Which of these 13 crystals that contain tungsten reaches a formation energy of -0.336 eV/atom (within 0.080 eV/atom)? We check one candidate after another with PBE calculations in Quantum ESPRESSO 7.5.

Earlier calculations give the mean nearest-neighbour distance for each candidate:

\begin{tabular}{lr}
\hline
candidate & mean nearest-neighbour distance (Å) \\
\hline
NbWCN (Pmm2) & 2.2128 \\
TiWSiC (R3m) & 2.2514 \\
Ta3WC4 (C2/c) & 2.2051 \\
AlFe2W (Heusler) & 2.5337 \\
RuWCN (Pmm2) & 2.1578 \\
WMo3N4 (P-3m1) & 2.1672 \\
Ta5NbW6 (Cm) & 2.7564 \\
WMoO6 (P4/mmm) & 1.9108 \\
WTeO6 (P4mm) & 1.8865 \\
Nb2WCN2 (Immm) & 2.1740 \\
TaW3 (P4\_2/mmc) & 2.6364 \\
Ni6WMo (P-6m2) & 2.5375 \\
MnWO4 (Cmmm) & 1.9607 \\
\hline
\end{tabular}

In earlier results for crystals that contain tungsten, the crystals with a higher formation energy were mostly the ones with a larger mean nearest-neighbour distance, so we use the mean nearest-neighbour distance to guide the search. The first candidate is MnWO4, and its formation energy comes out as -1.887 eV/atom. That is too low, so we pick a crystal with a larger mean nearest-neighbour distance next: Ni6WMo, whose mean nearest-neighbour distance is 2.5375 Å. It gives -0.047 eV/atom. A linear estimate from the last two results points to a mean nearest-neighbour distance of roughly 2.4469 Å. The closest remaining candidate is AlFe2W, at 2.5337 Å, which gives -0.191 eV/atom. Too high, so the next candidate should have a smaller mean nearest-neighbour distance. We take TiWSiC (2.2514 Å) and get -0.363 eV/atom. This is close enough to the target of -0.336 eV/atom, so the search ends with this crystal after four runs.